## Screening crystals that contain boron for a target mean nearest-neighbour distance

Which of 9 crystals that contain boron has a mean nearest-neighbour distance of 1.75 Å, to within 0.02 Å? To answer this, the mean nearest-neighbour distance is calculated candidate by candidate with PBEsol, using VASP 6.6.1. The following table lists the mean atomic mass of each candidate, which is already known.

| candidate | structure | mean atomic mass (u) |
|---|---|---|
| ZnCdB4H16 | Cmm2 | 11 |
| Al5B2N7 | R3m | 18 |
| YCoNi3B | C222 | 56 |
| La4B2N5 | C2/m | 59 |
| In4B2Sb2AsP3 | Cm | 74 |
| In2B2AsP3 | Pm | 52 |
| Fe3PtB4 | Imm2 | 51 |
| CoNiB2 | Amm2 | 35 |
| La3Ni2B2N3 | I4/mmm | 60 |

For crystals that contain boron, earlier results indicate that a higher mean atomic mass mostly comes with a larger mean nearest-neighbour distance, so the next candidate is picked accordingly.

The calculation for YCoNi3B, the first candidate, yields 2.22 Å. Since the result lies above the target, we turn to a crystal with a lower mean atomic mass, namely CoNiB2 at 35 u. It gives 1.93 Å. By a straight line through the last two results, the target lies near a mean atomic mass of 22 u. Al5B2N7 comes closest among the rest (18 u) and gives 1.75 Å. Since the value falls inside the tolerance, the search ends here with this crystal as the one sought.